Find one of 9 crystals that contain tantalum whose longitudinal speed of sound is 4.7 km/s, within 0.1 km/s. You compute the candidates one after another using PET-OMat-S+D3(BJ) in UPET.

The following table shows, for each candidate, the volume per atom that earlier calculations report.

| candidate | structure | volume per atom (Å³) |
|---|---|---|
| BaTa2Nb2O11 | R-3m | 17.1 |
| TaRuSb | half-Heusler | 19.2 |
| TaNb2P3 | Cm | 15.6 |
| TaVO4 | R-3m | 9.9 |
| TaInC2 | P6_3mc | 15.3 |
| TaNbSb2 | C2 | 20.8 |
| TaV3O10 | P1 | 10.9 |
| TaNbAs2O10 | Pm | 11.7 |
| TaNbN2 | C2 | 10.8 |

For crystals that contain tantalum, previous calculations show that volume per atom and longitudinal speed of sound mostly move in opposite directions. A larger volume per atom thus points to a lower longitudinal speed of sound, and we choose accordingly.

1. You start with TaNb2P3, which gives 6.7 km/s.
2. The value is too high. Next is TaNbSb2, whose volume per atom of 20.8 Å³ is larger, and the result is 4.7 km/s.

That matches the target of 4.7 km/s, and the search ends after two runs.